# Determination of the biaxial strain in the (001) plane that yields a target density in HfSi2O6 (C2)

This study seeks the biaxial strain in the (001) plane that brings the density of HfSi2O6 (C2) to 3.694 g/cm³, within 0.009 g/cm³, by means of PBE calculations with VASP. The set of settings at which runs were possible comprises -0.8, 0, +0.8 and +1.6 % and no others.

A first calculation is made at 0 %, giving 3.766 g/cm³.

The value obtained so far is too high. Since stretching a crystal usually lowers its density, the next run used +1.6 %, which gave 3.676 g/cm³.

As the target falls between the values at 0 % and +1.6 %, the next calculation is performed at +0.8 %, returning 3.721 g/cm³.

The search concludes without a suitable setting. Between the neighbouring settings +0.8 % and +1.6 % the result passes through the target of 3.694 g/cm³, yet neither value is within the tolerance. Of the two, +1.6 % comes closest, with 3.676 g/cm³, and a linear estimate places the target at roughly +1.28 %.